### Biaxial strain in the (11-20) plane needed for a target maximum zone-centre phonon frequency without LO shift of MgPbSeS (R3m)

This search varies the biaxial strain in the (11-20) plane for MgPbSeS (R3m). The target maximum zone-centre phonon frequency without LO shift is 226.97 cm⁻¹, within 1.00 cm⁻¹. Each run is a calculation with PBE in VASP 6.6.1. Only the settings -2.4, -1.6, -0.8 and 0 % can be computed.

First run at 0 %. Result: 222.68 cm⁻¹.

Run 1 was at an end of the available range. The value was too low. The search continues on the one remaining side. Setting -0.8 % gives 226.28 cm⁻¹. This lies within the tolerance. The search is complete after two runs.